Target: a density of 9.61 g/cm³ for TiCo6Mo (P-6m2), within 0.02 g/cm³. Variable: biaxial strain in the (0001) plane. Method: PBEsol in GPAW. The available settings are limited to -3, -2, -1 and 0 %.

Starting at 0 %, the calculation gives 9.33 g/cm³. Current result: too low. Because stretching a crystal usually lowers its density, the search moves to −2 %. Result: 9.60 g/cm³. The target was 9.61 g/cm³. This result is within tolerance, and the search stops here.